The aim is a minimum direct gap of 3.59 eV for BN (P6_3/mmc), within 0.01 eV, by changing the strain along [11-20] under uniaxial stress. Each setting was calculated with rev-vdW-DF2, using Quantum ESPRESSO. Keep in mind that we can only run the calculations at -2, -1, 0, +1 and +2 %, so the answer has to be one of those settings.

At 0 %, the starting point, the result is 3.53 eV. That is too low, and one run alone does not tell which way to go, so the second run is at +2 %. It gives 3.46 eV.

A linear estimate from the last two runs suggests -1.7 %. I ran the nearest available setting, -2 %, and got 3.59 eV. That is close enough to 3.59 eV, so no further runs were needed.